This search looks for the pressure at which the band gap of Si5Ge3 (Cmm2) equals 0.284 eV within 0.005 eV. Each run is an LDA calculation in ABINIT 10.8.3. The crystal structures used here had been relaxed beforehand with PBE. Calculations can be run at 0, 2, 4 and 6 GPa, but not at values in between or beyond these.

Starting at 0 GPa, I get 0.352 eV.

Because the first run, at the end of the range, gave a value that was too high, I could only move in one direction. I chose 2 GPa and obtained 0.318 eV.

A linear estimate from the last two runs puts the target near 4.0 GPa, so I run at 4 GPa, the closest setting available. It gives 0.293 eV.

The last step went the right way but not far enough, so I run further on at 6 GPa. It gives 0.268 eV.

Neither 4 GPa nor 6 GPa is close enough, although the target of 0.284 eV lies between their results and no setting sits between them. The better of the two is 4 GPa at 0.293 eV. Drawing a straight line between the two results, I estimate about 4.7 GPa.